### The strain along [110] under uniaxial stress at which Fe2CoNi (I-4m2) reaches a given uniaxial stress

Goal: the strain along [110] under uniaxial stress where Fe2CoNi (I-4m2)'s uniaxial stress comes to 2.26 GPa, within 0.50 GPa. Calculations are done with PET-OMat-S in UPET 0.3.1. We can run the calculation at -2.4, -1.2, +1.2 and +2.4 % only.

Start at -2.4 %. The result is -6.06 GPa.

The value so far is too low. We know that more stretching needs more tensile stress. So the next setting is +1.2 %. It gives 2.27 GPa.

This meets the target 2.26 GPa. No further runs are needed.